Our aim was to tune the share of In replaced by Ga until the entropy at 298 K of InAs (zinc blende) came within 0.3 J/(K·mol of atoms) of 36.2 J/(K·mol of atoms). All runs were done in VASP 6.6.1 with PBEsol. The calculations could be done at 0, 25, 50, 75 and 100 % only.

The run at 75 % comes out at 34.7 J/(K·mol of atoms). The result is too low. With only one point the direction is unclear, so we checked 100 % as well: 33.0 J/(K·mol of atoms). The linear estimate from the last two runs is about 53 %. We used 50 %, the nearest available setting, which gives 36.3 J/(K·mol of atoms). This meets the target: at 50 %, the value is 36.3 J/(K·mol of atoms), which is close enough to 36.2 J/(K·mol of atoms). We needed three runs in total.